We wish to determine the strain along [001] under uniaxial stress that brings the minimum direct gap of BaO2 (I4/mmm) to 2.719 eV, to within 0.004 eV. The calculations are made in the unnamed plane-wave code with r2SCAN. In the present case, a calculation can be run at -0.75, 0, +0.75 and +1.5 % only.

We begin at 0 % and obtain 2.692 eV. Because the value is too low and one run gives no sense of direction, we make a second run, at -0.75 %. This gives 2.663 eV.

The last two runs define a straight line, which crosses the target at approximately +0.70 %. At the nearest available setting, +0.75 %, we obtain 2.721 eV. The value agrees with the target of 2.719 eV within the tolerance, which concludes the search after three runs.